**Searching crystals that contain iodine for a given volume per atom**

Out of 13 crystals that contain iodine, we want the one with a volume per atom of 49.1 Å³, within 0.5 Å³. Candidates are calculated in turn with rSCAN, using VASP. The mean atomic mass of each candidate is already known and listed here.

\begin{tabular}{lr}
\hline
candidate & mean atomic mass (u) \\
\hline
TlPbI3 (cubic perovskite) & 158.46 \\
LaI2 (fluorite) & 130.90 \\
CsSnIBr2 (P4/mmm) & 107.67 \\
CsSnI3 (cubic perovskite) & 126.46 \\
KI (rock salt) & 83.00 \\
RbSr2AsI2 (P-6m2) & 98.24 \\
Ba2NaIO6 (Fm-3m) & 52.05 \\
Cs2SnI6 (Fm-3m) & 127.33 \\
CsSnI2Br (P4/mmm) & 117.06 \\
RbGeI3 (R3m) & 107.76 \\
CsSr2AsI2 (P-6m2) & 106.15 \\
NaSr2AsI2 (P-6m2) & 87.83 \\
KSr2AsI2 (P-6m2) & 90.51 \\
\hline
\end{tabular}

Among crystals that contain iodine, a higher mean atomic mass has mostly gone with a larger volume per atom in earlier results. That guides which candidate we try.

We start with RbSr2AsI2: 39.7 Å³.

Since that is too low, we choose CsSnI3, with a higher mean atomic mass of 126.46 u, and obtain 48.9 Å³.

That is close enough to 49.1 Å³. This crystal is the answer, and the search took two runs.